# Biaxial strain in the (0001) plane required for a given mean nearest-neighbour distance of LaAgO2 (P-6m2)

The aim is to find the biaxial strain in the (0001) plane at which the mean nearest-neighbour distance of LaAgO2 (P-6m2) reaches 2.32 Å, within 0.01 Å. This is determined by calculations with PBE in Quantum ESPRESSO 7.5. The runs are restricted to the settings -4.5, -3, -1.5 and 0 %.

The search was started at 0 %, where a value of 2.41 Å was obtained. As the result is too high and stretching a crystal usually moves its atoms apart, the search was moved accordingly. With -1.5 %, 2.39 Å was obtained.

The last step went in the right direction but not far enough, so the next run was made further on, at -3 %. It gave 2.35 Å. A linear estimate from the last two results places the target near -4.1 %. The closest available setting is -4.5 %, which gave 2.32 Å. The target of 2.32 Å is thereby met within the tolerance, and the search was stopped.